From 9 crystals of space group Pm-3n, find one with a formation energy of −0.357 eV/atom, to within 0.020 eV/atom. Candidates are calculated singly with LAK in VASP.

Known volumes per atom of the candidates, from earlier calculations, are listed below.

| candidate | volume per atom (Å³) |
|---|---|
| Re3Si | 14.38 |
| Re3Sn | 16.41 |
| Nb3Sb | 19.42 |
| Ti3Sb | 18.19 |
| Ti3Hg | 18.03 |
| Nb3Al | 18.10 |
| Ti3Ag | 17.60 |
| Ta3Sb | 18.99 |
| V3Sb | 15.33 |

Since earlier results for crystals of space group Pm-3n mostly pair a larger volume per atom with a lower formation energy, this trend directs the search.

Candidate one, Nb3Al, has a formation energy of −0.256 eV/atom. Above the target: a larger volume per atom is needed, and Ta3Sb, at 18.99 Å³, gives −0.129 eV/atom. Against the rule of thumb, Ta3Sb moved the value away from the target. The volume per atom alone does not decide, and the search goes on. Since the value is too high, the search moves to a larger volume per atom. The choice is Nb3Sb (19.42 Å³), which gives −0.350 eV/atom. Here the crystal meets the target of −0.357 eV/atom, and no further candidates need checking.